Here the question is at what biaxial strain in its plane the mean nearest-neighbour distance of ZrS2 (single layer) comes to 2.560 Å within 0.002 Å, and it is answered by PBE calculations run in CP2K 2026.2. Runs are restricted to -2, -1, 0, +1 and +2 %.

The first run, at +1 %, gives 2.576 Å.

So far the result is too high, and stretching a crystal usually moves its atoms apart. The search therefore moves to −1 %, where the value is 2.561 Å.

This lies within the tolerance, so the search ends here.